### Identifying a crystal with the required effective hole mass among crystals that contain phosphorus

From a set of 12 crystals that contain phosphorus, a crystal with an effective hole mass of 0.173 mₑ is sought, with a tolerance of 0.010 mₑ. The effective hole mass is computed for one candidate at a time using LDA in GPAW 26.7.0. All calculations were performed on structures that had been relaxed beforehand with r2SCAN. For all candidates, the minimum direct gap has already been calculated. The values are collected below.

| candidate | structure | minimum direct gap (eV) |
|---|---|---|
| Al5InP6 | Cm | 1.51 |
| Ga4As3P | Amm2 | 0.58 |
| Al3In2As4P | Cm | 0.84 |
| Al2Ga2SbAs2P | Aem2 | 0.69 |
| Ga5As2P3 | C2 | 1.13 |
| Al2InAsP2 | Cm | 1.59 |
| Ga3AsP2 | Cm | 0.97 |
| Al6As5P | Pm | 1.33 |
| AlIn2As2P | I-4m2 | 0.43 |
| Al2Ga4As3P3 | Pm | 1.15 |
| Al4AsP3 | Amm2 | 1.38 |
| AlB2PN2 | I-4m2 | 1.32 |

Earlier results for crystals that contain phosphorus show that those with a larger minimum direct gap mostly have a larger effective hole mass. This relation is used to guide the choice of candidates.

1. For Ga5As2P3, the first crystal considered, the calculation gives 0.149 mₑ.
2. Since the result falls short of the target, the next candidate should have a larger minimum direct gap. Al2Ga4As3P3, at 1.15 eV, is selected and yields 0.171 mₑ.

The value agrees with the target of 0.173 mₑ within the tolerance, so this crystal is the one being looked for.